### InNi2SbO6 (R3): matching a target density through the biaxial strain in the (0001) plane

For InNi2SbO6 (R3), we looked for the biaxial strain in the (0001) plane at which the density was 6.72 g/cm³, give or take 0.01 g/cm³. We ran PBEsol in VASP 6.6.1 at one setting after another. We could only run calculations at 0, +1, +2 and +3 %, so we limited the search to these settings.

The first run, at 0 %, gave 6.84 g/cm³. At this point the value was too high. We knew that stretching a crystal usually lowers its density, so we chose +1 % as the next setting, on the side that this pointed to. It gave 6.78 g/cm³. We drew a straight line through the last two results. It crossed the target at about +2.0 %, so we ran the nearest available setting, +2 %, and got 6.72 g/cm³. That was close enough, and the search ended here.